A search is made among 12 films with (110) faces for an electron affinity of 3.08 eV, within 0.10 eV. One candidate at a time is calculated, with LAK in VASP. A separate PBE relaxation preceded these calculations.

The candidates and their band gap, taken from earlier calculations:

```
candidate	crystal structure	film	band gap (eV)
NaLaO2(110)	I4_1/amd	10.2 Å	2.246
NaLiCl2(110)	–	8 Å, Li at the surface	5.258
AlAs(110)	zinc blende	4.1 Å	2.410
Y2Si2O7(110)	–	11 Å, O at the surface	4.612
NaCl(110)	–	8 Å, Na at the surface	5.060
NbNO(110)	I4_1md	7.0 Å	2.221
TaAlO4(110)	C2/m	7.2 Å	4.581
SrTe(110)	rock salt	11.9 Å	1.792
MgO(110)	rock salt	4.5 Å	1.682
InP(110)	zinc blende	10.5 Å	1.672
HgSe(110)	zinc blende	20.0 Å	0.229
GeSe2(110)	I-42d	15.0 Å	1.866
```

Among films with (110) faces, a larger band gap has mostly gone with a smaller electron affinity in earlier results. The choice is guided by this.

1. HgSe(110) is calculated first. Its electron affinity comes out as 5.31 eV.
2. Too high. Next comes AlAs(110), whose band gap is larger (2.410 eV). Result: 3.52 eV.
3. Since the last value exceeds the target, a candidate with a larger band gap is chosen. Y2Si2O7(110) (4.612 eV) gives 2.06 eV.
4. Since the last value falls short of the target, a candidate with a smaller band gap is chosen. TaAlO4(110) (4.581 eV) gives 3.00 eV.

With this, a crystal matching the target of 3.08 eV is identified. The search ends here.